Looking through point defects in crystals that contain aluminium for a given substitution energy

Which of 14 point defects in crystals that contain aluminium has a substitution energy of 1.463 eV, within 0.080 eV? To find out, the substitution energy is calculated with PET-MAD-S 1.6 in UPET for one candidate at a time. Earlier calculations provide the change in volume per atom of every candidate. These values are collected in the following table.

```
candidate    crystal structure                      defect  change in volume (%)
SrAl2Si2                 P-3m1  Ge-doped, cell of 30 atoms                 -0.06
AlGaAsP                   Pmm2  Cd-doped, cell of 32 atoms                  1.28
GaAlP2                      Cm  Ge-doped, cell of 32 atoms                 -0.06
AlGa2In2Sb5                 Cm  Sn-doped, cell of 30 atoms                  0.34
AlB2                    P6/mmm  Cu-doped, cell of 24 atoms                 -0.20
Ti3Al                 P6_3/mmc  Sc-doped, cell of 24 atoms                  1.42
NbAl12                    Im-3  Zn-doped, cell of 26 atoms                 -0.45
Al5Mo                     R-3c  Sn-doped, cell of 36 atoms                  1.60
Al4GaAs5                  Imm2   S-doped, cell of 30 atoms                 -0.49
Al3Ga2SbAs4                R3m  Zn-doped, cell of 40 atoms                 -0.21
HfTa2AlC2                P-6m2  Ga-doped, cell of 36 atoms                 -0.12
AlW2Si3                   P4mm  Ge-doped, cell of 24 atoms                  0.66
NaAlO2                    R-3m  Ga-doped, cell of 64 atoms                  0.66
AlInSbN                    R3m   S-doped, cell of 28 atoms                 -2.07
```

Earlier results for point defects in crystals that contain aluminium show that those with a larger change in volume per atom mostly have a higher substitution energy. We use this to guide the choice among the candidates. The search opens with Sc-doped Ti3Al, which gives 0.379 eV. We are below the target, so a crystal with a larger change in volume per atom comes next. For Sn-doped Al5Mo, with 1.60 %, the value is 1.423 eV. Since the result falls within the tolerance, the search ends with this crystal.